The aim is a mean nearest-neighbour distance of 2.713 Å (tolerance 0.005 Å) for TlS (I4/mcm), to be reached by varying the pressure. Calculations use PET-OMat-S in UPET 0.3.1. Runs can be carried out only at 0, 2, 4 and 8 GPa, with no intermediate settings.

We start at 0 GPa and obtain 2.805 Å. 4 GPa is chosen next because the value is too high and pressure usually brings the atoms closer together. This run gives 2.745 Å. Linear estimation from the two latest runs gives about 6.1 GPa. The nearest available setting is 8 GPa, which returns 2.710 Å. The search is complete after three runs, since this value matches the target within the tolerance.